Finding the biaxial strain in the (0001) plane at which Hf3NbN4 (R-3m) reaches a chosen mean nearest-neighbour distance

Using SIESTA 5.4.2 with RPBE, several runs were made to find the biaxial strain in the (0001) plane at which Hf3NbN4 (R-3m) has a mean nearest-neighbour distance of 2.2529 Å, allowing a difference of 0.0010 Å. Only a fixed set of settings is available for the runs, namely -3, -2, -1 and 0 %.

The first run, at -2 %, gives 2.2462 Å. At this stage the value is too low. Since stretching a crystal usually moves its atoms apart, the search moved to 0 %, and the calculation there gave 2.2613 Å.

A straight line through the last two runs reaches the target at about -1.1 %. The nearest setting available is -1 %, which gives 2.2534 Å. Since this lies within the tolerance, no further runs are needed.